**The minimum direct gap of ZnHgPb6Se8 (P2/m) and the biaxial strain in the (001) plane needed to reach a given value**

Using PBE in CP2K, we search for the biaxial strain in the (001) plane at which the minimum direct gap of ZnHgPb6Se8 (P2/m) equals 0.551 eV to within 0.020 eV. The only settings at which we can run the calculation are -2.4, -1.2, 0, +1.2 and +2.4 %.

At 0 %, the first calculation gives a value of 0.671 eV.

We are above the target and need a second point to see which way to go. At -1.2 % the calculation gives 0.554 eV.

That falls within the tolerance, so no further runs are needed, and the search is complete after two runs.